Finding the biaxial strain in the (10-10) plane at which AlGaO3 (R3c) reaches a chosen minimum direct gap

The aim is a minimum direct gap of 3.72 eV for AlGaO3 (R3c), within 0.02 eV, by changing the biaxial strain in the (10-10) plane. Each setting was calculated with PBEsol, using VASP 6.6.1. Keep in mind that we can only run the calculations at -1.5, -0.75, 0, +0.75 and +1.5 %, so the answer has to be one of those settings.

A first run at +0.75 % gives 3.86 eV. That lies above the target, and from one run there is no way to know the right direction. So I checked +1.5 %, and it gives 3.73 eV. That is within the tolerance, so the search stops here.